The goal is an isotopically pure lattice thermal conductivity at 300 K of 42.5 W/(m K), within 2.0 W/(m K), for MgO (rock salt). The setting to adjust is the biaxial strain in the (001) plane, and each run uses PBEsol in Quantum ESPRESSO. Runs can only be set up at the following settings: -2.4, -1.2, 0, +1.2 and +2.4 %.

We start at -1.2 % and obtain 69.5 W/(m K). Next, to find out which way to move from a value that is too high, we run at +1.2 %: 50.6 W/(m K). Next, a linear estimate from the last two runs gives about +2.2 %, so the run is made at +2.4 %. It gives 41.6 W/(m K). That is close enough to 42.5 W/(m K) to lie within the tolerance, so the search stops after three runs.